# Setting the mean nearest-neighbour distance of TiAl (P4/mmm) with the strain along [001] under uniaxial stress: a worked example

The target is a mean nearest-neighbour distance of 2.8381 Å for TiAl (P4/mmm). A deviation of up to 0.0010 Å is acceptable. We change the strain along [001] under uniaxial stress and calculate with EAM in LAMMPS. Keep in mind that only a few settings are available. They are -1, -0.5, 0, +0.5 and +1 %.

We begin at 0 %. The first run gives 2.8269 Å. We are too low. A single run cannot show the right direction. The second run, at −0.5 %, gives 2.8323 Å. From the last two runs, a linear estimate gives about −1.04 %. The nearest available setting is −1 %. It yields 2.8378 Å. The result is close enough to the target of 2.8381 Å. We can stop the search now.